Runs in GPAW with PBE are used to find the share of C replaced by Ge at which the volume per atom of C (diamond) comes to 7.3 Å³, to within 0.6 Å³. The choice is restricted to 0, 12.5, 50, 87.5 and 100 %.

At 50 %, the first calculation gives 12.3 Å³. That is too high, and one run does not show which way to go. A second run at 12.5 % gives 7.2 Å³. The result is within the tolerance. The search is complete after two runs. Exactly 7.3 Å³ would lie at roughly 13.2 %, by interpolation between runs.